This section determines the pressure at which Al (fcc) has a lattice parameter a of 3.991 Å, to within 0.008 Å, using PBE calculations in VASP. I could run the calculations only at the following settings: 0, 3, 6, 9 and 12 GPa.

The starting point was 0 GPa, where the value came out as 4.039 Å.

The last result was too high, and because pressure usually shortens the lattice parameters, the following run used 3 GPa. It returned 3.991 Å.

With this value inside the tolerance, I ended the search, having made two runs.